Films that contain germanium screened for ionisation energy

Which of 11 films that contain germanium has an ionisation energy of 4.8 eV, within 0.2 eV? The ionisation energy is calculated with HSEsol in VASP, one candidate at a time. All calculations used structures relaxed beforehand with PBE. The candidates and their band gaps, as obtained in earlier calculations, are as follows.

```
candidate          crystal structure                              film  band gap (eV)
Si5Ge(11-20)                    P3m1                   5.9 Å, H-capped          2.100
Si2Ge3Sn(100)                  I-4m2                   4.1 Å, H-capped          2.098
ZrGeO4(100)                    I-4m2                             3.9 Å          4.762
MgGeO3(001)                     C2/c                            10.3 Å          3.749
GeSn2Te2Se(11-20)               P3m1                             6.5 Å          0.934
Li4SiGeS6(010)                    Cm                            17.7 Å          3.411
SiGeSn(010)                       Cm                   6.3 Å, H-capped          2.066
GeO2(0001)                    P3_121                            11.6 Å          5.106
Ge4H(0001)                         –  13 Å, H-capped, H at the surface          0.549
Si2Ge(11-20)                    P3m1                   5.9 Å, H-capped          2.137
SiGeO4(010)                     Cmmm                             9.3 Å          3.471
```

Among films that contain germanium, a larger band gap has mostly gone with a higher ionisation energy in earlier results, and the search uses this as a guide. First, ZrGeO4(100) is calculated. Its ionisation energy is 9.0 eV. Too high. Next is Si2Ge3Sn(100), whose band gap is smaller at 2.098 eV. Result: 5.2 eV. The last two results, on a straight line, place the target near a band gap of 1.818 eV. We take SiGeSn(010), the closest of the rest at 2.066 eV, and obtain 5.2 eV. That is too high, so a crystal with a smaller band gap comes next: GeSn2Te2Se(11-20), with a band gap of 0.934 eV. It gives 5.1 eV. Above target, so the search moves to Ge4H(0001), with a smaller band gap (0.549 eV), and obtains 4.7 eV. This is the crystal the search was looking for.